The question is at which strain along the line at right angles to a shortest lattice vector under uniaxial stress the minimum direct gap of InS (single layer) reaches 2.86 eV. A tolerance of 0.01 eV is allowed. Calculations with HSE06+D3(BJ)-ATM in the unnamed code answer it. A separate relaxation with PBEsol gave the crystal structures. Only the following settings can be computed: 0, +0.8, +1.6 and +3.2 %.

First run: at 0 %, the value is 2.94 eV. An extreme setting was tried first. The value there is too high. Only one direction is left open. Setting +1.6 % is run next. It yields 2.82 eV. The linear estimate from the last two runs is about +1.07 %. We run the nearest setting, +0.8 %. The result is 2.88 eV. No available setting meets the target of 2.86 eV. It falls between the results for +0.8 % and +1.6 %. These two settings are neighbours. Neither is close enough. The nearer one is +0.8 % at 2.88 eV. Linear interpolation puts the target near +1.07 %.